The task is to find the strain along [0001] under uniaxial stress at which the density of GaInAsN (P3m1) reaches 5.94 g/cm³, within 0.01 g/cm³. We answer it with PBEsol calculations in Quantum ESPRESSO. Calculations are available only at 0, +1, +2 and +3 %, so the answer has to be chosen from among these settings.

The search opens with a run at 0 %, which gives 6.04 g/cm³. As the value we have is too high, we use the fact that stretching a crystal usually lowers its density to decide where to go next. This points to +2 %, for which the calculation gives 5.97 g/cm³. A linear estimate based on the last two runs gives about +2.9 %. The nearest possible setting, +3 %, yields 5.94 g/cm³. With this result inside the tolerance, the search is finished.